Calculations with PW91 in SIESTA 5.4.2 determine the strain along [1-100] under uniaxial stress at which Li2TaNbO6 (R-3) has a mean nearest-neighbour distance of 2.0039 Å, to within 0.0003 Å. The available settings are limited to -2, -1, 0, +1 and +2 %.

Run 1 at 0 % yields 2.0026 Å.

Current result: too low. Because stretching a crystal usually moves its atoms apart, the search moves to +1 %. Result: 2.0039 Å.

The target is 2.0039 Å, and this result is within tolerance. The search ends after two runs.